**Finding a crystal with a given transverse speed of sound among crystals that contain sodium**

The question is which of 12 crystals that contain sodium has a transverse speed of sound of 4.166 km/s within 0.100 km/s. To answer it, we calculate the transverse speed of sound with PET-OMat-S in UPET, taking the candidates one by one. From earlier calculations we already know the mean nearest-neighbour distance of each candidate, as listed in the following table.

```
candidate            mean nearest-neighbour distance (Å)
NaCuSe (P4/nmm)                                    2.703
Na3LiGe8N12 (Cm)                                   1.917
NaInS2 (I-42d)                                     2.568
NaLi6Sc (R-3m)                                     2.990
Na2CoPbO4 (C2/m)                                   2.233
NaLiIn2Se4 (C222_1)                                2.631
NaLiGa2Se4 (C222_1)                                2.494
NaSrInHg (P4/mmm)                                  3.380
Na6ZnSe2S2 (Cmc2_1)                                2.659
NaPdSi2 (Cmcm)                                     2.573
NaLiSi4N6 (Cm)                                     1.805
Na3InCo2O6 (C2/m)                                  2.081
```

Our choice is guided by earlier results for crystals that contain sodium, in which a larger mean nearest-neighbour distance mostly went along with a lower transverse speed of sound.

1. We start with NaInS2, whose transverse speed of sound comes out as 1.801 km/s.
2. Since the value is too low, the search turns to a smaller mean nearest-neighbour distance, choosing NaLiSi4N6 (1.805 Å). It gives 6.276 km/s.
3. By a linear estimate from the last two results, the target should lie at a mean nearest-neighbour distance of about 2.165 Å. The candidate left that comes nearest is Na2CoPbO4, with 2.233 Å, and its result is 2.867 km/s.
4. If we draw a straight line through the last two results, the target falls at a mean nearest-neighbour distance of roughly 2.070 Å. The closest remaining candidate is Na3InCo2O6, at 2.081 Å, which yields 3.605 km/s.
5. A linear estimate from the last two results places the target near a mean nearest-neighbour distance of 1.965 Å. Among those left, Na3LiGe8N12 comes closest with 1.917 Å, and the calculation gives 4.121 km/s.

The result lies close enough to the target of 4.166 km/s, and this crystal is therefore the one sought.